Finding a crystal with a target band gap among films that contain gallium

Suppose we need a crystal with a band gap of 0.420 eV, within 0.060 eV, and we have 11 films that contain gallium to choose from. The band gap is calculated with LDA in the unnamed code, one candidate at a time. The mean nearest-neighbour distance of each candidate is already known from earlier calculations, and the table below lists it.

| candidate | crystal structure | film | mean nearest-neighbour distance (Å) |
|---|---|---|---|
| Al3GaIn2As6(100) | C2/m | 6.8 Å | 2.5375 |
| Ga2SbN(110) | – | 9 Å, N at the surface | 2.1649 |
| InGaZnO4(11-20) | R3m | 4.9 Å | 1.9123 |
| Ga2SbAs(110) | – | 9 Å, As at the surface | 2.4952 |
| GaSb(110) | zinc blende | 8.6 Å | 2.6081 |
| GaInSbAs(11-20) | R3m | 6.4 Å | 2.5438 |
| Al2Ga2As3P(11-20) | R3m | 9.8 Å | 2.3791 |
| GaIn3Te4(100) | I-42m | 4.1 Å | 2.8405 |
| Al2GaP3(11-20) | P3m1 | 3.8 Å | 2.2702 |
| GaAlP2(11-20) | P3m1 | 9.6 Å | 2.3133 |
| GaCuO2(10-10) | P6_3/mmc | 12.7 Å | 1.8459 |

Earlier work on films that contain gallium shows a trend that helps here, since a larger mean nearest-neighbour distance tends to come with a smaller band gap. Following this trend, we can pick the next candidate more sensibly. The first candidate is GaIn3Te4(100), and the calculation gives a band gap of 0.315 eV. Since the result is too low, the next candidate should have a smaller mean nearest-neighbour distance. GaSb(110), at 2.6081 Å, gives 0.459 eV. So this is the crystal we were looking for, with a result close enough to 0.420 eV. The search took two runs.